The lattice thermal conductivity at 300 K of BP (zinc blende) as a function of biaxial strain in the (111) plane: locating a target value

The aim here is to find the biaxial strain in the (111) plane at which the lattice thermal conductivity at 300 K of BP (zinc blende) comes to 713.19 W/(m K), within 10.00 W/(m K). Each step is a PBEsol calculation run in VASP. Since calculations could be done at -4.5, -3, -1.5 and 0 % only, the question must be answered among these values.

Starting at 0 %, we find 511.13 W/(m K). Too low at the outermost setting: the remaining candidates all lie on one side. Moving to -3 %, we obtain 650.21 W/(m K).

The linear estimate from the last two runs is about -4.4 %. The nearest setting we can use is -4.5 %, giving 712.84 W/(m K). Since this is within the tolerance of the target value, the search is complete after three runs.

For reference, the table below gathers all the runs, in the order in which they were made.

<table>
<tr><th>strain (%)</th><th>lattice thermal conductivity at 300 K (W/(m K))</th></tr>
<tr><td>0</td><td>511.13</td></tr>
<tr><td>-3</td><td>650.21</td></tr>
<tr><td>-4.5</td><td>712.84</td></tr>
</table>